It was to be found at which biaxial strain in the (001) plane the volume per atom of Rb6AlGaO6 (Cm) comes to 20.42 Å³, within 0.04 Å³. For this, calculations were run with PBE in VASP 6.6.1. Runs can only be carried out at the following settings: -3.6, -2.4, -1.2 and 0 %.

A first run was made at 0 % and gave 20.75 Å³. It is known that stretching a crystal usually gives it more volume. With the current value too high, the search was therefore moved to −1.2 %, where 20.54 Å³ was found. A linear estimate from the last two runs puts the target at about −1.9 %, so the nearest setting available, −2.4 %, was used next. It gave 20.34 Å³. The search ended without a suitable setting. The results for −2.4 % and −1.2 %, which are neighbours among the available settings, enclose the target of 20.42 Å³, yet both lie outside the tolerance. −2.4 % comes closest, at 20.34 Å³, and linear interpolation between the two gives about −1.9 % for the target.